We search among 17 crystals of space group P1 for one with a Young's modulus of 63 GPa within 5 GPa, computing one candidate after the other with PET-OMat-S in UPET.

The table below lists the mean nearest-neighbour distance for each candidate, taken from earlier calculations.

| candidate | mean nearest-neighbour distance (Å) |
|---|---|
| Al7Sb2As2P3 | 2.448 |
| Al7Sb3AsP3 | 2.464 |
| Mg4SiGeSn2N8 | 1.943 |
| Zn4Te2SeS | 2.492 |
| CrWMo2O12 | 1.755 |
| ZnCdSn2As2P2 | 2.498 |
| AlGaIn2Sb4 | 2.739 |
| Li6Sb2Se5S | 2.554 |
| Co2NiPdSi4 | 2.360 |
| Zn3CdHg2S6 | 2.414 |
| Cd2GeSnAs4 | 2.550 |
| ZnCd5W2N8 | 2.019 |
| Si3Ge2SnPb2C4 | 2.077 |
| Si6PbC | 2.183 |
| SiPb11 | 3.274 |
| In4As2PN | 2.414 |
| Y2AlGa3N6 | 1.990 |

Among crystals of space group P1, a larger mean nearest-neighbour distance mostly goes with a lower Young's modulus, according to earlier results. This guides our choice of candidates.

Al7Sb2As2P3 comes first. Its Young's modulus is 97 GPa. Too high, so we turn to a larger mean nearest-neighbour distance and pick AlGaIn2Sb4 (2.739 Å). The result is 55 GPa. Fitting a straight line to the last two results places the target at a mean nearest-neighbour distance of about 2.684 Å. Li6Sb2Se5S, at 2.554 Å, is the closest of those left, and its result is 41 GPa. Contrary to the rule, Li6Sb2Se5S lands further from the target, so other factors besides the mean nearest-neighbour distance matter. We continue. Since the value is too low, we choose Al7Sb3AsP3, with a smaller mean nearest-neighbour distance of 2.464 Å, and obtain 93 GPa. That is too high, so we take a crystal with a larger mean nearest-neighbour distance: Cd2GeSnAs4, with 2.550 Å. It gives 50 GPa. The value lies below the target, so the next candidate has a smaller mean nearest-neighbour distance: Zn4Te2SeS at 2.492 Å, giving 63 GPa. The result satisfies the target 63 GPa, so the search ends here. It takes six runs.